The task was to find the strain along [001] under uniaxial stress at which the Drude plasma energy of CuAu (P4/mmm) reached 7.85 eV, within 0.03 eV. This was answered with calculations using PBEsol in VASP. Only the settings -3, -1.5, 0, +1.5 and +3 % were accessible to the calculations.

The first run, at 0 %, gave 8.13 eV.

Because the value was too high and one run could not tell the direction, the next run was placed at +3 %. It gave 7.86 eV.

The value fell within the tolerance around the target of 7.85 eV, which ended the search.